Search among 9 crystals that contain gallium for a minimum direct gap of 1.7 eV, tolerance 0.1 eV. Method: r2SCAN+rVV10 in VASP, one candidate per run. Geometry relaxation was done with a different method, r2SCAN+D3(BJ), before these calculations. For every candidate, the mean atomic mass is known in advance. It is given below.

```
candidate  structure  mean atomic mass (u)
GaB7N8          Imm2                 16.09
GaSe             R3m                 74.35
Ga2SeS        P6_3mc                 62.62
GaIn3Te4          Pm                115.57
Al2GaTe3        C2/m                 84.41
Ga5InSe6          Cm                 78.11
GaInS3        Cmc2_1                 56.14
GaB3N4          Imm2                 19.77
GaInS2         P-6m2                 62.17
```

Earlier results on crystals that contain gallium are used here. In that group, the minimum direct gap is mostly smaller where the mean atomic mass is higher. Start: GaInS3, with a minimum direct gap of 2.4 eV. Too high. We choose Al2GaTe3, with a higher mean atomic mass of 84.41 u. It gives 1.7 eV. This crystal fits the target 1.7 eV. The search ends here, after two runs.